For Ca4Cu2PbBi (R-3m), the question is which biaxial strain in the (0001) plane yields a volume per atom of 26.31 Å³ within 0.03 Å³. Calculations with PBE, carried out in CP2K 2026.2, provide the answer. Calculations are available only at the following settings: -2.25, -1.5, -0.75 and 0 %.

At −0.75 %, the initial run returns 26.69 Å³. The current value is too high, and the physics offers a clear guide here: stretching a crystal usually gives it more volume. Following this, the search turns to −2.25 %, where the value is 26.30 Å³. With the result now inside the tolerance, the search ends. It required two runs in all. An interpolation between the runs places the exact value of 26.31 Å³ near −2.212 %.